Among 11 crystals of space group Cm that contain germanium, we look for one whose density of states near the Fermi level equals 0.265 states/eV per atom within 0.009 states/eV per atom. VASP calculates the density of states near the Fermi level at the PBEsol level for one candidate at a time. A prior PBE relaxation fixes the structures used here.

The mean atomic mass is known beforehand for each candidate:

| candidate | mean atomic mass (u) |
|---|---|
| NbSi3Ge2C2 | 43.3 |
| Si2GeC | 35.2 |
| Pd2GeBi | 123.6 |
| Si6GeC | 31.6 |
| TaW2Si5Ge | 84.6 |
| VW2Si5Ge | 70.2 |
| TaSi3Ge2C2 | 54.3 |
| Si4GeC3 | 27.6 |
| Si3Ge2PbC2 | 57.6 |
| NbW2Si5Ge | 74.8 |
| Si3GeSn2 | 65.7 |

For crystals of space group Cm that contain germanium, earlier results link a higher mean atomic mass to a higher density of states near the Fermi level in most cases, and the search follows this trend. The first candidate is Pd2GeBi, with a density of states near the Fermi level of 0.353 states/eV per atom. The result exceeds the target. We move to a lower mean atomic mass and take TaW2Si5Ge (84.6 u), which yields 0.257 states/eV per atom. The result lies within the tolerance, so this is the crystal we look for, found after two runs.